Which of 12 crystals of space group R3 has a band gap of 4.28 eV, within 0.10 eV? We calculate the band gap with G0W0@PBE in VASP 6.6.1, one candidate at a time. Before these calculations, the structures had been relaxed with another method, PBEsol. Here are the candidates with their mean atomic mass, which is known in advance.

\begin{tabular}{lr}
\hline
candidate & mean atomic mass (u) \\
\hline
Li2TaVO6 & 34.2 \\
NaLiTa2O6 & 48.8 \\
LiHfTiBiO6 & 53.8 \\
YGa2InO6 & 43.9 \\
MgTiBi2S6 & 68.2 \\
HfZn2GeO6 & 47.8 \\
Na2HfMoO6 & 41.6 \\
AlGa3O6 & 33.2 \\
ScAl2InSe6 & 68.8 \\
LaScAlGaO6 & 37.7 \\
LiTa2AuO6 & 66.2 \\
ScAlGaBiO6 & 44.7 \\
\hline
\end{tabular}

We can narrow the search with a trend seen in earlier results for crystals of space group R3: those with a higher mean atomic mass mostly have a smaller band gap.

We begin with AlGa3O6. Its band gap comes out as 5.40 eV.

The value lies above the target. We therefore choose a crystal with a higher mean atomic mass, namely ScAlGaBiO6 (44.7 u), which gives 4.27 eV.

This result meets the tolerance, so this crystal is the one we wanted.